The question here is which of 10 crystals of two elements has a longitudinal speed of sound of 2.6 km/s, within 0.2 km/s. We calculate the longitudinal speed of sound for one candidate at a time with PET-MAD-S 1.6 in UPET 0.3.1. We start from the volume per atom of the candidates, which earlier calculations have already provided.

```
candidate,volume per atom (Å³)
MgO (rock salt),9.28
InP (zinc blende),25.72
SrSn2 (P4_332),34.61
AlP (wurtzite),20.59
CdTe (rock salt),28.22
Nb3W2 (Fmmm),17.26
NiSi2 (fluorite),12.90
AuPd3 (Cu3Au type),15.65
Ti3Cu (Pm-3n),15.36
HgTe (zinc blende),35.60
```

To choose among the candidates, we lean on earlier results for crystals of two elements. In those, a larger volume per atom mostly came with a lower longitudinal speed of sound. The first candidate is SrSn2, and its longitudinal speed of sound comes out as 2.9 km/s. That is too high. The next candidate, HgTe, has a larger volume per atom (35.60 Å³) and gives 2.5 km/s. The result falls inside the tolerance, so this crystal is the one we were after.